For ZrTaC2 (Pmm2), we look for the biaxial strain in the (010) plane that gives a volume per atom of 12.386 Å³, to within 0.010 Å³. Each run is a MACE-MPA-0 calculation in MACE 0.3.16. We can carry out runs at -1, -0.5, 0, +0.5 and +1 % and at no other settings.

We begin at 0 % and obtain 12.537 Å³. So far the value is too high. Physics gives a clear hint here: stretching a crystal usually gives it more volume. Following that hint, we move to -0.5 % and obtain 12.463 Å³. A straight line through the last two runs reaches the target at about -1.02 %. The nearest setting available is -1 %, which gives 12.390 Å³. This meets the tolerance, and no further runs are needed.